This example asks at which strain along [001] under uniaxial stress the transverse strain of ZnSnPbSe4 (I-4) equals 0.27 %, to within 0.05 %. We answer it by calculations in UPET with PET-OMAD-S. Calculations are available only at the following settings: -2, -1, +1 and +2 %.

The search begins at -2 %, where the result is 0.45 %. The value so far is too high. Since a crystal that is stretched in one direction usually shrinks across it, the next setting should lie on the side this indicates, so we try -1 %. It gives 0.26 %. The result lies within the tolerance, so no further runs are needed.